The task is to find a minimum direct gap of 2.1 eV, within 0.2 eV, among 11 crystals of three elements. Candidates are calculated one at a time using HISS in the unnamed code. All crystals entered the calculations in structures previously relaxed with HSE06.

The table below lists the mean atomic mass of each candidate, which is already known:

| candidate | mean atomic mass (u) |
|---|---|
| Ag3AsS4 (Pmn2_1) | 66 |
| MgTiO3 (R3c) | 24 |
| CuBSe2 (I-42d) | 58 |
| Ga2GeTe (I-42d) | 85 |
| Zn3Hg2Se5 (Imm2) | 99 |
| Ag2SeO4 (Fddd) | 51 |
| MgZrO3 (Imma) | 33 |
| Sr2SnO4 (Cmce) | 51 |
| AlAgO2 (P6_3/mmc) | 42 |
| In2GeTe (I-42d) | 107 |
| ScNbO4 (I4_1/a) | 34 |

Earlier results for crystals of three elements show that those with a higher mean atomic mass mostly have a smaller minimum direct gap. This guides the choice of candidates. The first result, for CuBSe2, is 2.8 eV. Since the value is above the target, we turn to Ag3AsS4, with a higher mean atomic mass of 66 u. It returns 2.2 eV. This crystal falls within the tolerance and is therefore the match. The search took two runs.